The aim was to find the biaxial strain in the (0001) plane at which the mean nearest-neighbour distance of MgZnO2 (P3m1) reached 1.952 Å within 0.002 Å. This was determined from PBEsol calculations in VASP. The grid of settings comprised -4.5, -3, -1.5 and 0 % only.

The first run, at 0 %, gave 1.973 Å.

The run so far had given a value that was too high. The next setting, −1.5 %, was taken on the side indicated because stretching a crystal usually moves its atoms apart. It yielded 1.962 Å.

A linear estimate from the last two runs placed the target near −2.9 %, so the next run was made at −3 %, the closest available setting. It gave 1.951 Å.

This agreed with the target of 1.952 Å within the tolerance, and no more runs were needed after three runs.

Each calculation reported in this section appears in the table below, in the order in which it was run.

| strain (%) | mean nearest-neighbour distance (Å) |
|---|---|
| 0 | 1.973 |
| −1.5 | 1.962 |
| −3 | 1.951 |